For HfO2 (Pca2_1), we seek the strain along [100] under uniaxial stress that yields a density of 10.45 g/cm³ to within 0.01 g/cm³, by means of CHGNet 0.3.0+D3(BJ) calculations in the chgnet package. The settings considered here are limited to 0, +1, +2 and +3 %.

An initial run at 0 % yields 10.50 g/cm³. The result to date is too high. It is established that stretching a crystal usually lowers its density, so the search continues with +2 %, for which a value of 10.37 g/cm³ is obtained. The last two runs, joined by a straight line, indicate a setting of about +0.8 %. The nearest available choice is +1 %, returning 10.45 g/cm³. The target is reproduced within the tolerance, and the search terminates at this point.